**Finding the biaxial strain in the (0001) plane that gives WMoSe2S2 (P-6m2) the wanted density**

Let's find which biaxial strain in the (0001) plane brings the density of WMoSe2S2 (P-6m2) to 7.148 g/cm³, within 0.030 g/cm³. The calculations use PET-OMat-S+D3(BJ) in UPET 0.3.1. The set of possible runs is limited to -3, -1.5, 0, +1.5 and +3 %.

Our first setting is -1.5 %, and it gives 7.625 g/cm³. The current value is too high. It is known that stretching a crystal usually lowers its density. Following that, the next setting is 0 %, with a result of 7.454 g/cm³. If we draw a straight line through the last two runs, it reaches the target at about +2.7 %. The nearest setting we can use is +3 %, and that gives 7.134 g/cm³. This is close enough to the target of 7.148 g/cm³, and we can stop.